# The formation energy across crystals that contain boron and the search for a match

The question here is which of 10 crystals that contain boron has a formation energy of -1.080 eV/atom to within 0.060 eV/atom. We calculate the formation energy candidate by candidate with PBE+D3(BJ), using GPAW. Each candidate's mean nearest-neighbour distance is already available from earlier calculations, and we list these values here.

```
candidate  structure  mean nearest-neighbour distance (Å)
AlB3N4          Imm2                               1.4999
AlBSbAs         Pmm2                               2.2837
B2PN           P-6m2                               1.6829
AlB5N6           R32                               1.4869
AlB3N4          Pmm2                               1.5005
AlBP2           P3m1                               2.1183
AlBP2          P-6m2                               2.0993
AlB3P2N2        P3m1                               1.8385
AlB5N6         P-62m                               1.4858
Ba3B        P6_3/mcm                               2.9516
```

We are guided by earlier results for crystals that contain boron, in which a larger mean nearest-neighbour distance mostly came with a higher formation energy.

For B2PN, the first candidate, we obtain 0.204 eV/atom.

The value lies above the target, so we move to AlB5N6 (P-62m), whose smaller mean nearest-neighbour distance of 1.4858 Å should help. It gives -1.044 eV/atom.

The result falls within the tolerance, so this is the crystal the search was after.